Among 11 sheets that contain zirconium, I looked for one with a work function of 5.438 eV (within 0.020 eV), calculating the candidates one after another with PBEsol in Quantum ESPRESSO. Earlier calculations already give the mean nearest-neighbour distance for every candidate, as listed here:

\begin{tabular}{lr}
\hline
candidate & mean nearest-neighbour distance (Å) \\
\hline
ZrTi3Se4S4 & 2.4619 \\
Zr2TiWSe8 & 2.5715 \\
ZrTiSe2S2 & 2.4845 \\
ZrTiSe4 & 2.5740 \\
ZrMoS4 & 2.4356 \\
Zr2TeSe3 & 2.7086 \\
ZrPbPBr & 2.6534 \\
Zr2TiMoSe8 & 2.5730 \\
ZrHfTiSe6 & 2.5858 \\
ZrW2MoSe8 & 2.5399 \\
ZrTeSe & 2.7373 \\
\hline
\end{tabular}

Earlier results for sheets that contain zirconium show that those with a larger mean nearest-neighbour distance mostly have a smaller work function, which helps guide the choice of the next candidate.

The first candidate is ZrPbPBr, and its work function comes out at 4.240 eV. The value falls short, so the next choice is ZrMoS4, whose mean nearest-neighbour distance of 2.4356 Å is smaller. Its result is 6.160 eV. A straight line through the last two results puts the target at a mean nearest-neighbour distance of about 2.5175 Å. Of the remaining candidates, ZrW2MoSe8 comes closest at 2.5399 Å, and it gives 5.431 eV. This crystal fits the requirement, so no further candidates need to be checked.